Target: a band gap of 0.698 eV, within 0.100 eV, among 13 crystals of space group Amm2. Candidates are calculated sequentially with GLLB-SC in GPAW 26.7.0. These calculations start from structures that had already been relaxed with rev-vdW-DF2.

Below, the candidates are listed together with their mean atomic mass, which is known beforehand.

| candidate | mean atomic mass (u) |
|---|---|
| MoSiN2F4 | 29 |
| In2BrCl | 86 |
| MoSiH4N2 | 20 |
| InB7N8 | 19 |
| GeSiC2 | 31 |
| MoSiN2Cl4 | 37 |
| Tl2ICl | 143 |
| Pb2AsI | 154 |
| ScB7N8 | 15 |
| Sn2SeS | 87 |
| InB2N3 | 30 |
| ScB2N3 | 18 |
| AlB2N3 | 15 |

In earlier results for crystals of space group Amm2, crystals whose mean atomic mass is higher mostly have a band gap that is smaller. This trend steers the search.

The search starts with AlB2N3. Its band gap comes out at 5.296 eV. Too high. The next choice is Tl2ICl, whose mean atomic mass of 143 u is higher, and it yields 2.840 eV. As the value exceeds the target, a crystal with a higher mean atomic mass is chosen next. This is Pb2AsI, at 154 u, and the result is 0.707 eV. As this falls within the tolerance, the search ends with this crystal after three runs.